The target is a band gap of 1.214 eV for RbPbI2Br (P4/mmm), with a tolerance of 0.030 eV. Runs with PBE in ABINIT are made at different values of the pressure until it is met. Calculations are available only at 0, 1, 2 and 3 GPa.

The initial run is made at 0 GPa and gives 1.488 eV. The opening run, at an outermost setting, returned a value above the target. All remaining candidates lie on one side of it. The search continues with 1 GPa, which gives 1.310 eV. Fitting a straight line through the last two runs suggests about 1.5 GPa. At 2 GPa, the nearest available setting, the value is 1.145 eV. The search ends without a setting inside the tolerance. The target of 1.214 eV falls between the results for the adjacent settings 1 GPa and 2 GPa. The better of these is 2 GPa, which gives 1.145 eV. Interpolating linearly between them gives roughly 1.6 GPa.